This search varies the pressure for TiC (rock salt) until its lattice parameter a comes within 0.0030 Å of 4.2369 Å. Each run uses LDA in CP2K. Runs are possible only at 0, 4, 8 and 12 GPa.

A run at 0 GPa opens the search with 4.2567 Å.
With the value too high, the search turns to 4 GPa, because pressure usually shortens the lattice parameters. The run gives 4.2378 Å.
The result is close enough to the target of 4.2369 Å. The search stops here.